### Screening crystals of space group Cm for a target effective electron mass

The task is to find, among 15 crystals of space group Cm, a crystal whose effective electron mass is 0.218 mₑ, with a tolerance of 0.020 mₑ. Each candidate is calculated in turn using PBEsol in SIESTA. The crystal structures had been relaxed beforehand with another method, PBE.

The table below lists the band gap of each candidate, taken from earlier calculations.

```
candidate   band gap (eV)
Al3GaO6               3.4
RbLaZrHfO6            3.1
Al3BAs4               0.4
Ga3InP4               0.9
Al3BN4                3.9
Al6Ga2P7N             0.5
Al3InP4               1.6
Al3BP4                0.8
Cs4Sb3As3             0.4
LuAlGaInO6            1.9
GaInP2                0.7
AlIn5As3P3            0.3
AlGa2InP4             1.2
Al3InO6               2.4
Al2GaInP4             1.2
```

Earlier results for crystals of space group Cm show that those with a larger band gap mostly have a larger effective electron mass. This guides the choice of the next candidate. The first candidate is Al3GaO6, whose effective electron mass comes out as 0.346 mₑ. Since the value exceeds the target, the next candidate should have a smaller band gap. This is RbLaZrHfO6, at 3.1 eV, which yields 0.723 mₑ. Here the rule of thumb fails, as RbLaZrHfO6 is further from the target. Since band gap is not all that counts, we proceed with the search. As the result lies above the target, the next choice is AlIn5As3P3, with a smaller band gap of 0.3 eV. It gives 0.027 mₑ. Since the value falls short of the target, the next candidate should have a larger band gap. This is Al3InP4, at 1.6 eV, which yields 0.392 mₑ. The last two results, taken on a straight line, point to a band gap of about 1.0 eV. We therefore take Ga3InP4, whose band gap of 0.9 eV is nearest, and obtain 0.109 mₑ. As the result lies below the target, the next choice is AlGa2InP4, with a larger band gap of 1.2 eV. It gives 0.218 mₑ. This crystal meets the requirement, and the search is complete.